The task is to find the volume per atom that brings the pressure of Cu (fcc) to 6.8 GPa within 0.7 GPa. I use revPBE in the unnamed plane-wave code for each run. Only the following settings can be computed: 10.788, 11.102, 11.338, 11.574, 11.81, 12.047, 12.259 and 12.283 Å³.

The first run, at 12.283 Å³, gives -0.3 GPa. With the value too low, I use the fact that a smaller volume means a higher pressure and pick 12.259 Å³ next. This gives 0.0 GPa. I draw a straight line through the last two results. It meets the target near 11.715 Å³, so I run at 11.81 Å³, the closest setting, and get 5.2 GPa. A linear estimate from the last two runs puts the target at about 11.672 Å³. I use the nearest setting, 11.574 Å³, and obtain 8.5 GPa. The results for 11.574 Å³ and 11.81 Å³ lie on either side of the target of 6.8 GPa, and there is no setting between them. Neither is within the tolerance. The closer one is 11.81 Å³, with 5.2 GPa. By linear interpolation the target corresponds to about 11.696 Å³.

The following table gathers the runs in sequence, from the first to the last.

```
volume per atom (Å³)  pressure (GPa)
12.283                          -0.3
12.259                           0.0
11.81                            5.2
11.574                           8.5
```